Calculations with PBE+D3(BJ) in ABINIT 10.8.3 are used to determine the strain along [11-20] under uniaxial stress at which the volume per atom of Se (P3_221) equals 24.296 Å³, within 0.020 Å³. Calculations are available only at the following settings: -0.8, 0, +0.8 and +1.6 %.

The first run, at 0 %, gives 24.408 Å³.

It is known that stretching a crystal usually gives it more volume. As the value was too high, the search moved to -0.8 %, and the result was 24.305 Å³. This meets the target within the tolerance. In total, two runs were needed.